**Finding a target minimum direct gap in crystals of space group P3m1**

Among 11 crystals of space group P3m1, we look for a minimum direct gap of 0.369 eV within 0.090 eV. Candidates are run one after another, with PBE in VASP. The mean atomic mass of each candidate is already known:

| candidate | mean atomic mass (u) |
|---|---|
| B3SbP2 | 36.02 |
| Zn2Pb2TeS3 | 96.12 |
| Zn3PbTe4 | 114.22 |
| AlBPN | 20.69 |
| LuBiO3 | 86.39 |
| Al2Ga3BN6 | 29.83 |
| ZrTi3O8 | 30.23 |
| MgHgTe2 | 120.02 |
| MgCdO2 | 42.18 |
| MgZn3S4 | 43.59 |
| AlBSbP | 47.63 |

Among crystals of space group P3m1, mean atomic mass and minimum direct gap mostly move in opposite directions: a higher mean atomic mass tends to mean a smaller minimum direct gap. This guides our choice.

The first candidate is Al2Ga3BN6. Its minimum direct gap comes out as 2.650 eV. The value is above the target. We move to a higher mean atomic mass and try Zn3PbTe4 (114.22 u), which gives 1.128 eV. Too high. Next is MgHgTe2, whose mean atomic mass is higher, at 120.02 u. The result is 0.231 eV. No crystal was found. The wanted mean atomic mass should fall between 114.22 u and 120.02 u, going by the results and the rule behind the search. None of the remaining candidates falls there. MgHgTe2 came closest, with 0.231 eV. The target was 0.369 eV.